This section describes a search for the biaxial strain in the (001) plane at which the calculated minimum direct gap of TiO2 (C2/m) equals 2.958 eV within 0.010 eV. All runs used revPBE as implemented in SIESTA 5.4.2. Structural relaxation had been carried out with PBE before the present calculations. Runs are available at -1.6, -0.8, 0, +0.8 and +1.6 % and at no other settings.

The initial setting of +0.8 % results in 2.843 eV.
The result is under the target. A second calculation at 0 %, performed to find out which direction to follow, gives 2.899 eV.
The last two values, joined by a straight line, point to about −0.84 %. Since −0.8 % is the closest available setting, it was used next and gives 2.958 eV.
This lies within the tolerance, and the search ends here.

All runs described above are summarised below, in the order in which they were performed.

```
strain (%)  minimum direct gap (eV)
0.8                           2.843
0                             2.899
−0.8                          2.958
```